We look among 15 crystals of four elements for one whose effective hole mass is 0.34 mₑ, to within 0.04 mₑ. Each candidate is calculated separately with r2SCAN in VASP 6.6.1. From earlier calculations, the minimum direct gap of each candidate is already known:

<table>
<tr><th>candidate</th><th>structure</th><th>minimum direct gap (eV)</th></tr>
<tr><td>SrCaTi2O6</td><td>Cmmm</td><td>2.60</td></tr>
<tr><td>MgCd7Se2S6</td><td>P3m1</td><td>1.28</td></tr>
<tr><td>Pb7Te3Se3S</td><td>Cm</td><td>0.80</td></tr>
<tr><td>Mg2Zn3CdO6</td><td>Cm</td><td>1.68</td></tr>
<tr><td>ZnCd5Se5S</td><td>Cm</td><td>1.14</td></tr>
<tr><td>Cu2ZnSnS4</td><td>I-4</td><td>0.51</td></tr>
<tr><td>Al3Ga2Sb4As</td><td>Imm2</td><td>0.86</td></tr>
<tr><td>Y2Sc3AlN6</td><td>Cm</td><td>0.91</td></tr>
<tr><td>ZnSiAsP</td><td>Cc</td><td>1.43</td></tr>
<tr><td>Na3CaYSe4</td><td>P-43m</td><td>3.29</td></tr>
<tr><td>MgZrInIr</td><td>F-43m</td><td>1.53</td></tr>
<tr><td>LuAl2GaO6</td><td>R3</td><td>4.85</td></tr>
<tr><td>CsGeIBr2</td><td>Amm2</td><td>1.03</td></tr>
<tr><td>KHf2BiS6</td><td>P4/mmm</td><td>0.66</td></tr>
<tr><td>Al7Sb2As2P3</td><td>R3m</td><td>1.11</td></tr>
</table>

Among crystals of four elements, a larger minimum direct gap has mostly gone with a larger effective hole mass in earlier results, so the search uses that.

We start with LuAl2GaO6, which gives 3.18 mₑ. Since that is too high, we pick a crystal with a smaller minimum direct gap, namely Cu2ZnSnS4 at 0.51 eV. It gives 0.32 mₑ. This is the crystal that was sought, with a value matching 0.34 mₑ.